The question was at which pressure the lattice parameter a of MgPbSeS (R3m) reaches 4.0857 Å, to within 0.0100 Å. I've tried to answer it with PW91 calculations in GPAW. Bear in mind that the only settings available for runs are 0, 2, 4 and 6 GPa.

The first run, at 0 GPa, gave 4.1638 Å. Because pressure usually shortens the lattice parameters, a value that is too high tells you which side of the range to search. I therefore went to 4 GPa and got 4.0278 Å. A straight line through the last two runs reaches the target at about 2.3 GPa. The nearest available setting is 2 GPa, which gave 4.0910 Å. That falls within the tolerance, so no further runs were needed.